For Bi2Sb2Te3Se3 (Pm), we seek the share of Te replaced by S giving a lattice parameter b of 4.2172 Å, with a tolerance of 0.0090 Å, from PET-MAD-S 1.6+D3(BJ) calculations carried out in UPET. Calculations are available only at 0, 33.3, 66.7 and 100 %.

The first run, at 33.3 %, gives 4.1658 Å.

A single run leaves the direction open, and the value is below the target. We therefore calculate at 100 % as well and obtain 4.0348 Å.

From the last two runs, a linear estimate puts the target at about 7 %. The closest available setting is 0 %, which gives 4.2148 Å.

The target of 4.2172 Å is thus met within the tolerance, and the search stops here.

The following table summarizes all runs in the order in which they were carried out.

| share replaced (%) | b (Å) |
|---|---|
| 33.3 | 4.1658 |
| 100 | 4.0348 |
| 0 | 4.2148 |